Which of these 11 crystals of three elements has a band gap of 2.91 eV, within 0.10 eV? We calculate the band gap for one candidate at a time, using PBE in CP2K 2026.2. The crystal structures themselves come from an earlier relaxation with PBEsol, a separate method.

For every candidate, the mean atomic mass is known in advance:

```
candidate  structure  mean atomic mass (u)
HgPdO2        P2_1/c                 84.75
LiAl2Cu2      P4/nmm                 37.60
CoW2B2          Immm                 89.65
YRu3Pb2       P6/mmm                134.42
Si3SnO8         Fmm2                 27.58
Ca6HfO8        Fm-3m                 36.46
CoPd2Si6        Immm                 48.92
LaBiO3           R3c                 79.18
Al2BN3         I-4m2                 17.80
In4Bi3Sb        Amm2                151.00
Zn5TeS4        I-4m2                 58.27
```

We can use a trend seen in earlier results for crystals of three elements. Those with a higher mean atomic mass mostly have a smaller band gap, which tells us where to look.

First we calculate LiAl2Cu2 and get a band gap of 0.00 eV.

That is too low, so next we try a crystal with a lower mean atomic mass: Al2BN3, whose mean atomic mass is 17.80 u. It gives 2.98 eV.

We have found our crystal, so the search is finished.